### The maximum zone-centre phonon frequency without LO shift of crystals that contain indium: a targeted search

The target is a maximum zone-centre phonon frequency without LO shift of 473.58 cm⁻¹, within 30.00 cm⁻¹, among 15 crystals that contain indium. The maximum zone-centre phonon frequency without LO shift is obtained for one candidate at a time from SevenNet-0 calculations in SevenNet. For each candidate, the volume per atom has been obtained in earlier calculations. These values are as follows.

| candidate | structure | volume per atom (Å³) |
|---|---|---|
| La4InSi4Sn | P4/m | 25.5 |
| AlGaIn3P5 | R3m | 24.1 |
| AlInO3 | P6_3/mmc | 11.3 |
| AlIn3Tl2Sb6 | C222 | 36.4 |
| InBP2 | P3m1 | 17.5 |
| GaIn2P3 | Cc | 24.3 |
| ZrTiInN | P-6m2 | 16.1 |
| In3Cu2Au2Sn | Pmm2 | 20.2 |
| In2Pt | antifluorite | 22.7 |
| Al3In3Sb4As2 | Cm | 30.6 |
| InNiAg | P3m1 | 16.5 |
| Sr2InPO6 | Fm-3m | 11.9 |
| In4SiO8 | C2/m | 13.7 |
| InNi3Sn3 | Cm | 18.3 |
| NbInPb2O6 | Amm2 | 15.3 |

Earlier results for crystals that contain indium show that those with a larger volume per atom mostly have a lower maximum zone-centre phonon frequency without LO shift. This guides the choice of candidates.

The first crystal calculated is In3Cu2Au2Sn, with the result 162.17 cm⁻¹.

This is too low, so a crystal with a smaller volume per atom is taken next: Sr2InPO6, whose volume per atom is 11.9 Å³. It gives 866.91 cm⁻¹.

A straight line through the last two results puts the target at a volume per atom of about 16.5 Å³. Of the remaining candidates, InNiAg comes nearest (16.5 Å³), and it gives 166.98 cm⁻¹.

With the value too low, In4SiO8 is chosen next for its smaller volume per atom of 13.7 Å³. Its result is 882.25 cm⁻¹.

A straight line through the last two results puts the target at a volume per atom of about 15.3 Å³. Of those left, NbInPb2O6 comes nearest (15.3 Å³), and it gives 712.56 cm⁻¹.

The result lies above the target. Moving to a larger volume per atom, the next candidate is ZrTiInN, at 16.1 Å³, and it gives 474.31 cm⁻¹.

The search is complete, since this crystal meets the target, 473.58 cm⁻¹.